Finding the share of Hf replaced by Zr that gives HfN (rock salt) a target shear modulus

Target: a shear modulus of 159 GPa for HfN (rock salt), within 1 GPa. Setting varied: share of Hf replaced by Zr. Each run is calculated with PBEsol in VASP. The set of permitted settings is limited to 0, 25, 50, 75 and 100 %.

Starting at 0 %, the run returns 170 GPa. With the first run at an end of the range and its value too high, only one direction is left to explore. The workflow continues with 50 %: 164 GPa. From the last two runs, a linear estimate places the target at about 92 %. At 100 %, the nearest setting available, the result is 159 GPa. The result matches the target 159 GPa within the tolerance, so no further runs are needed.